For Ge (diamond), the aim was to find the thickness of a hydrogen-capped film with (111) faces at which the minimum direct gap reaches 0.338 eV, to within 0.010 eV. The calculations were made with LDA in Quantum ESPRESSO. As it stands, we can compute results at 9.8, 13, 16.3 and 19.5 Å and at no other settings.

The calculation at 19.5 Å, the first of the series, gave 0.228 eV. 13 Å was tried next, because the first run, made at the end of the range of settings, gave a value that was too low and left candidates on one side only. It gave 0.338 eV. As this is within the tolerance, no further runs were needed. The search took two runs in total.